Suppose we need a crystal with an effective hole mass of 2.663 mₑ, within 0.030 mₑ, and we have 10 crystals of three elements to choose from. The effective hole mass is calculated with r2SCAN+D4 in VASP 6.6.1, one candidate at a time. Earlier calculations have already provided the minimum direct gap for every candidate, as shown in the table below.

| candidate | minimum direct gap (eV) |
|---|---|
| BiTeI (P6_3mc) | 1.564 |
| Al4As3P (Amm2) | 1.746 |
| Al4Se3S (P3m1) | 2.728 |
| B2SbP (R3m) | 1.736 |
| MgSiAs2 (Pna2_1) | 1.972 |
| InHO2 (Pmn2_1) | 2.601 |
| Al4PN3 (Cm) | 0.917 |
| Sb2TeSe2 (R-3m) | 0.610 |
| CaCO3 (R-3c) | 5.833 |
| LiBiO2 (P4mm) | 2.032 |

For crystals of three elements, earlier results suggest that a larger minimum direct gap usually goes together with a larger effective hole mass. This gives us a useful hint about which candidate to try next.

Our first choice is MgSiAs2. Its effective hole mass turns out to be 0.341 mₑ. The result is too low. Following our rule, we turn to CaCO3, which has a larger minimum direct gap of 5.833 eV, and obtain 2.643 mₑ. This crystal therefore meets the target of 2.663 mₑ within the tolerance, and the search stops after two runs.